Setting the density of W (Pm-3n) by adjusting the strain along [110] under uniaxial stress

Which strain along [110] under uniaxial stress brings the density of W (Pm-3n) to 18.671 g/cm³, give or take 0.006 g/cm³? The calculations below, done with PET-OMat-S in UPET 0.3.1, settle it. Keep in mind that calculations could only be done for -1.5, -1, -0.5 and 0 %.

Starting at 0 %, the result is 18.589 g/cm³.
So far the result is too low, and stretching a crystal usually lowers its density. That points to -1 %, and running it gave 18.652 g/cm³.
From a linear estimate through the last two runs, the target should be near -1.30 %. The closest available setting, -1.5 %, gives 18.684 g/cm³.
Since -1.5 % and -1 % are adjacent settings and their results straddle 18.671 g/cm³ without either landing within tolerance, there is nothing more to try. The nearest is -1.5 %, giving 18.684 g/cm³. Drawing a straight line between the two gives about -1.30 %.